We determine, through calculations with MACE-MPA-0 in MACE 0.3.16, the strain along [100] under uniaxial stress at which the volume per atom of SiGeO4 (Cmmm) equals 9.01 Å³ within 0.01 Å³. Runs were possible at 0, +1, +2 and +3 % and at no other settings, which limits the question to these points.

Starting at 0 %, the calculation returns 8.87 Å³. The value so far was too low. Because stretching a crystal usually gives it more volume, the next run used +1 %, which gave 8.94 Å³.

The straight line through the two latest points crosses the target at about +2.0 %, and the nearest available setting, +2 %, yields 9.01 Å³. This lies within the tolerance, so the search ends here.